Locating a prescribed elastic constant C12 within a set of crystals of space group R-3m

Which of 13 crystals of space group R-3m has an elastic constant C12 of 100.63 GPa, within 6.00 GPa? Calculations with PET-OMat-S in UPET are run for one candidate at a time.

For each candidate, earlier calculations provide the mean nearest-neighbour distance. They are summarised below.

<table>
<tr><th>candidate</th><th>mean nearest-neighbour distance (Å)</th></tr>
<tr><td>Cd4SnSe5</td><td>2.889</td></tr>
<tr><td>Tl4C3</td><td>2.348</td></tr>
<tr><td>Fe4Ni2Pt</td><td>2.391</td></tr>
<tr><td>Co3Pt2Si10</td><td>2.340</td></tr>
<tr><td>FeCo2Au4</td><td>2.716</td></tr>
<tr><td>Na6SeC</td><td>2.681</td></tr>
<tr><td>V3Mo2N5</td><td>2.081</td></tr>
<tr><td>Al7Ag</td><td>2.825</td></tr>
<tr><td>Hg2TeS</td><td>2.893</td></tr>
<tr><td>Pb5TeSe2S2</td><td>3.081</td></tr>
<tr><td>LaNbC2</td><td>2.379</td></tr>
<tr><td>NiMoGe4</td><td>2.500</td></tr>
<tr><td>Nb3V2CN4</td><td>2.155</td></tr>
</table>

Among crystals of space group R-3m, a larger mean nearest-neighbour distance mostly goes with a smaller value of the elastic constant C12, according to earlier results. The search uses this relation.

The calculation begins with Tl4C3 and yields 55.75 GPa. This result is too low. A crystal with a smaller mean nearest-neighbour distance is taken next. This is V3Mo2N5, with a mean nearest-neighbour distance of 2.081 Å, and it gives 193.98 GPa. Fitting a straight line through the last two results points to a mean nearest-neighbour distance of about 2.261 Å. Co3Pt2Si10 is the closest candidate left, at 2.340 Å, and gives 101.87 GPa. This crystal is therefore the one sought, and the search ends.